For ScGaN2 (R-3m), the aim is to find the strain along [0001] under uniaxial stress at which the volume per atom comes to 10.44 Å³ within 0.01 Å³. Calculations with MACE-MPA-0, carried out in MACE, settle the matter. The calculations, however, can be carried out only at the settings -1.5, -0.75, 0, +0.75 and +1.5 %, and the answer must therefore be sought among these values.

A first calculation at 0 % yields 10.54 Å³. It is known that stretching a crystal usually gives it more volume. With the current value too high, this fixes the side on which the search must continue, and the run with -0.75 % returned 10.49 Å³. A straight line through the last two runs reaches the target at about -1.50 %. The nearest available setting is -1.5 %, which gives 10.44 Å³. This meets the target 10.44 Å³ within the tolerance, which concludes the search after three runs.